**Locating a crystal with a set transverse speed of sound among crystals that contain iridium**

Sought: one of 11 crystals that contain iridium with a transverse speed of sound of 2.984 km/s, within 0.040 km/s. Candidates are calculated one at a time with PET-OMat-S in UPET.

Earlier calculations give the volume per atom for each candidate, as follows.

| candidate | structure | volume per atom (Å³) |
|---|---|---|
| GaIr2Ge | P2_1/c | 15.5 |
| Ir3Ru4 | R-3m | 14.1 |
| Co6Ir | R-3 | 11.5 |
| Fe2Ni2Ir5Si | P4/mmm | 13.1 |
| AlCoIr2 | P3m1 | 13.5 |
| LaCe2Ir9 | R3m | 18.3 |
| Mn3AuIrMo3 | Pm | 13.8 |
| Al3NiIrRu | P3m1 | 13.1 |
| HfCoIr2Si4 | Pm | 14.6 |
| Pt2RhIr | P3m1 | 15.0 |
| Ta2Ir | I4/mcm | 17.7 |

Earlier results for crystals that contain iridium show that a larger volume per atom mostly goes with a lower transverse speed of sound. This guides the choice of candidates.

Al3NiIrRu is calculated first and gives 3.129 km/s.

Too high. Next is a crystal with a larger volume per atom: Mn3AuIrMo3, at 13.8 Å³. It gives 2.701 km/s.

Following a linear estimate, the target should lie at a volume per atom of about 13.3 Å³. No remaining crystal is closer to this than AlCoIr2, at 13.5 Å³. Its result is 2.980 km/s.

This is within the tolerance, and the search stops at this crystal after three runs.